The biaxial strain in the (001) plane at which the mean nearest-neighbour distance of K2TaNbO6 (P4mm) reaches 2.1190 Å, within 0.0030 Å, was determined by calculations with PBE in VASP 6.6.1. Runs can only be carried out at the following settings: -1.6, -0.8, 0, +0.8 and +1.6 %.

The first run, at -0.8 %, gave 2.1063 Å. So far the value is too low. The next setting, +0.8 %, was picked on the side indicated by the fact that stretching a crystal usually moves its atoms apart, and it gave 2.1321 Å. From a straight line through the last two runs, the target is expected at about -0.01 %. The closest available setting is 0 %, and it gave 2.1191 Å. This lies within the tolerance, and the search was stopped after three runs.